The target is a lattice parameter a of 5.95 Å for ZrPtSe4 (P2/m). A deviation of up to 0.01 Å is acceptable. We change the pressure and calculate with r2SCAN+D3(BJ) in VASP. Only the following settings can be chosen for a run: 0, 0.5, 1, 1.5 and 2 GPa.

Let us start with 1.5 GPa. The result is 5.91 Å.

The current value is too low. Here the physics helps, since pressure usually shortens the lattice parameters. The next setting is therefore 1 GPa. It gives 5.95 Å.

This result is within the tolerance. No more runs are needed.